For AlInCdO4 (R3m), we search for the strain along [11-20] under uniaxial stress that gives a transverse strain of 0.45 % within 0.07 %. The runs use PBEsol in VASP 6.6.1. Calculations are available only at -2, -1, +1 and +2 %.

A first run at -1 % yields 0.33 %. So far the value is too low. The next setting is -2 %, chosen because a crystal that is stretched in one direction usually shrinks across it. It gives 0.66 %. Results for -2 % and -1 % enclose the target of 0.45 %. These settings are neighbours, and both miss the tolerance. The best result is 0.33 %, for -1 %. Interpolating linearly gives an estimate of about -1.4 %.